I looked for the strain along [110] under uniaxial stress at which the volume per atom of Ba2TiSnO6 (Fm-3m) comes to 13.161 Å³, within 0.010 Å³, using PBEsol in VASP 6.6.1. Settings other than -3, -2, -1 and 0 % cannot be run.

The first run, at 0 %, gives 13.368 Å³. The value so far is too high. Since stretching a crystal usually gives it more volume, the next run was -1 %, which gave 13.298 Å³. The linear estimate from the last two runs is about -3.0 %. The closest setting available is -3 %, giving 13.164 Å³. The result is within the tolerance. The search is finished after three runs.